**Solution: tuning the maximum zone-centre vibration frequency of Bi (R-3m) through the share of Bi replaced by Sb**

I want the share of Bi replaced by Sb at which Bi (R-3m) has a maximum zone-centre vibration frequency of 123.3 cm⁻¹, to within 2.0 cm⁻¹. To find it, I run LDA calculations in CP2K. The settings available to me are 0, 12.5, 50, 87.5 and 100 %, and nothing in between.

The first run, at 50 %, gives 132.0 cm⁻¹.

This is too high, and one run does not tell me which way to go, so I try 87.5 %. It gives 151.1 cm⁻¹.

This took the result further from the target. I go to 12.5 % on the other side and obtain 123.3 cm⁻¹.

That is close enough to the target of 123.3 cm⁻¹, and I stop.